Aim: find which of 8 cadmium-doped crystals that contain sulfur has a substitution energy of 0.547 eV, within 0.040 eV. The substitution energy is calculated with MACE-MPA-0+D3(BJ) in MACE, one candidate at a time.

Earlier calculations give the distance to the site's neighbours of each candidate. The table lists them.

| candidate | crystal structure | defect | mean distance to neighbours (Å) |
|---|---|---|---|
| CuInS2 | P6_3/mmc | Cd-doped, cell of 32 atoms | 2.3284 |
| MgZn3Se2S2 | P3m1 | Cd-doped, cell of 32 atoms | 2.5916 |
| Al4Se3S | P3m1 | Cd-doped, cell of 32 atoms | 2.5646 |
| GaIn3Se2S2 | P3m1 | Cd-doped, −3% biaxial strain in the (0001) plane, cell of 32 atoms | 2.6472 |
| As2S3 | P2_1/c | Cd-doped, cell of 40 atoms | 2.5699 |
| Cu2AgPS4 | I-42m | Cd-doped, cell of 32 atoms | 2.5072 |
| Na2S | Pnma | Cd-doped, cell of 24 atoms | 2.7313 |
| Ga2SeS | P-6m2 | Cd-doped, cell of 32 atoms | 2.5403 |

Guide for the search: in earlier results for cadmium-doped crystals that contain sulfur, the substitution energy is mostly higher where the distance to the site's neighbours is larger.

1. Run 1 is for Cd-doped Al4Se3S. It gives 1.205 eV.
2. This is too high. The next choice is Cd-doped Ga2SeS, whose distance to the site's neighbours is smaller, at 2.5403 Å. It gives 0.771 eV.
3. A straight line through the last two results puts the target at a distance to the site's neighbours of about 2.5278 Å. Closest among those left is Cd-doped Cu2AgPS4 (2.5072 Å), which gives 0.110 eV.

Status after three runs: no crystal found. The wanted distance to the site's neighbours lies between 2.5072 Å and 2.5403 Å, according to the data and the search rule. No candidate left to try has a distance to the site's neighbours in this window. The closest result came from Cd-doped Ga2SeS (0.771 eV).